Among 12 films that contain carbon, which one has an electron affinity of 4.390 eV (within 0.090 eV)? We compute candidates singly with LDA in GPAW 26.7.0. The calculations start from structures already relaxed with PBE.

We start from the band gap of the candidates, which earlier calculations provide and the following table shows.

```
candidate,crystal structure,film,band gap (eV)
SiC(110),zinc blende,"4.7 Å, H-capped",2.6
CaCN2(11-20),R-3m,9.3 Å,2.7
Si3GeSn2C4(11-20),P3m1,3.4 Å,0.8
Si2GeC(11-20),R3m,3.4 Å,0.6
Si2SnC3(100),Imm2,9.7 Å,0.3
LiBC5(010),–,"12 Å, C at the surface",0.3
Si3Pb2C5(100),C2,15.0 Å,0.9
Si4GeC(010),Cm,3.6 Å,0.8
CO2(100),P4_12_12,8.2 Å,4.9
Al2CS(11-20),R3m,13.8 Å,0.8
SnGeSiC(11-20),P3m1,3.7 Å,0.7
Si5PbC6(10-10),P31m,9.6 Å,1.5
```

Among films that contain carbon, a larger band gap mostly goes with a smaller electron affinity, according to earlier results. This guides our choice of candidates. First we compute SnGeSiC(11-20) and find an electron affinity of 4.261 eV. The value lies below the target, so the next candidate has a smaller band gap: Si2GeC(11-20) at 0.6 eV, giving 4.354 eV. That matches the target 4.390 eV within the tolerance, and the search stops at this crystal after two runs.